**Finding the biaxial strain in the (001) plane that gives GeO2 (Pbcn) the wanted band gap**

The question here is what biaxial strain in the (001) plane brings the band gap of GeO2 (Pbcn) to 3.79 eV, to within 0.02 eV. Calculations with HSEsol in the unnamed code answer it. Structures: relaxed earlier with r2SCAN, then used as they were. Calculations were possible at -1.5, -0.75, 0, +0.75 and +1.5 %, and at no other settings.

At +1.5 % the result is 3.69 eV. The value from the first run is too low, and that run used the end setting of the range. So the only settings worth trying are on the opposite side. With +0.75 % the result is 3.80 eV. That meets the target of 3.79 eV within the tolerance. The search is finished. If one wanted exactly 3.79 eV, interpolation points to about +0.818 %.